## Finding the pressure that gives LaCu2 (P6/mmm) a wanted product of resistivity and mean free path

We want the product of resistivity and mean free path of LaCu2 (P6/mmm) to come to 10.32 ×10⁻¹⁶ Ω m², within 0.05 ×10⁻¹⁶ Ω m², by changing the pressure. Calculations with PBEsol in the unnamed plane-wave code show when it does. The choice is limited to 0, 2.5, 5, 7.5 and 10 GPa, the only settings at which runs can be made.

The first run, at 0 GPa, gives 10.98 ×10⁻¹⁶ Ω m². The first result, taken at an end of the range, was too high. That leaves settings on one side only, so we go on with 5 GPa, which yields 10.58 ×10⁻¹⁶ Ω m². Draw a straight line through the last two results: it hits the target near 8.2 GPa. The nearest setting we can use is 7.5 GPa, and it gives 10.44 ×10⁻¹⁶ Ω m². A straight line through the last two runs reaches the target at about 9.6 GPa. The nearest available setting is 10 GPa, which gives 10.17 ×10⁻¹⁶ Ω m². The target 10.32 ×10⁻¹⁶ Ω m² falls between the results of the neighbouring settings 7.5 GPa and 10 GPa. Both are outside the tolerance, so no setting succeeds. The nearest is 7.5 GPa with 10.44 ×10⁻¹⁶ Ω m², and a line through both results crosses the target at roughly 8.6 GPa.